Among 11 films with (11-20) faces, the target is an electron affinity of 4.602 eV to within 0.100 eV. Calculations use PBEsol in GPAW and treat one candidate at a time.

The table below lists the band gap of every candidate, taken from earlier calculations.

\begin{tabular}{lrrr}
\hline
candidate & crystal structure & film & band gap (eV) \\
\hline
BeGeAsP(11-20) & R3m & 3.8 Å & 1.11 \\
Cd3Ge5Pb2N10(11-20) & – & 8 Å, Pb at the surface & 0.52 \\
In2PN(11-20) & P3m1 & 7.6 Å & 0.66 \\
KZnP(11-20) & P6\_3/mmc & 4.0 Å & 1.42 \\
Hg2TeS(11-20) & P3m1 & 6.6 Å & 1.17 \\
Cs4CuRhC4(11-20) & P-3m1 & 11.2 Å & 0.91 \\
GeSn2Te2Se(11-20) & P3m1 & 4.3 Å & 0.79 \\
Na3YCl6(11-20) & R-3 & 14.1 Å & 4.55 \\
MgSe(11-20) & wurtzite & 6.3 Å & 2.84 \\
CdGeAsP(11-20) & R3m & 8.1 Å & 0.20 \\
Mg2BrCl3(11-20) & P-6m2 & 4.3 Å & 3.66 \\
\hline
\end{tabular}

Earlier results show a trend for films with (11-20) faces. Those whose band gap is larger mostly have a smaller electron affinity, and this guides the selection.

First, Cs4CuRhC4(11-20) is calculated. Its electron affinity is 1.183 eV.

The result falls short of the target. Moving to a smaller band gap, we take CdGeAsP(11-20) (0.20 eV), which gives 4.656 eV.

This crystal fits the requirement within the tolerance, which completes the search after two runs.